**Which share of Nb replaced by Ta gives Nb2AsP (Cm) the wanted formation energy**

Question: at which share of Nb replaced by Ta does the formation energy of Nb2AsP (Cm) reach −0.823 eV/atom, within 0.006 eV/atom? Answered by calculations with r2SCAN in GPAW. Runs can be set up at 0, 25, 50, 75 and 100 %. Intermediate settings are not possible.

At 75 % the first run gives −0.856 eV/atom. Too low. One run does not show which way to go, so a second run at 25 %: −0.922 eV/atom.

Straight-line estimate: 100 %. Next run at the nearest available setting, 100 %. Result −0.825 eV/atom. That meets the target −0.823 eV/atom within tolerance. Search stopped after three runs.

For reference, the full sequence of runs is tabulated below.

| share replaced (%) | formation energy (eV/atom) |
|---|---|
| 75 | −0.856 |
| 25 | −0.922 |
| 100 | −0.825 |